### Finding the right strain along [0001] under uniaxial stress for a chosen volume per atom in ScInN2 (R-3m)

The question here is which strain along [0001] under uniaxial stress brings the volume per atom of ScInN2 (R-3m) to 11.848 Å³, within 0.020 Å³. We answer it with r2SCAN calculations in the unnamed code. Only -4.5, -3, -1.5 and 0 % are available as settings for the runs.

The search opens at 0 %, with a result of 11.995 Å³. The value so far is too high. Since stretching a crystal usually gives it more volume, the next setting to try is −3 %, which gives 11.782 Å³.

On a straight line through the last two points, the target sits at about −2.1 %. The closest setting available is −1.5 %, with a result of 11.886 Å³. The target of 11.848 Å³ turns out to lie in a gap between two neighbouring settings, −3 % and −1.5 %. Neither result is within the tolerance, so no setting qualifies. The closer one is −1.5 %, with 11.886 Å³, and a straight-line estimate between them places the target at about −2.0 %.